### Finding the thickness of a hydrogen-capped film with (10-10) faces that gives SiC (wurtzite) the wanted ionisation energy

For SiC (wurtzite), we search for the thickness of a hydrogen-capped film with (10-10) faces that gives an ionisation energy of 5.25 eV, within 0.01 eV. Each run uses r2SCAN in VASP. We relax the crystal structures with PBE before these calculations. We can run the calculations only at 5.4, 8, 10.7 and 13.4 Å.

We begin with 10.7 Å, which gives 5.14 eV.

The value is too low. With only one run we cannot tell the direction, so a second run at 8 Å follows and gives 5.17 eV.

The direction is right but the step falls short. A run at 5.4 Å gives 5.25 eV.

That is within the tolerance, so no further runs are needed.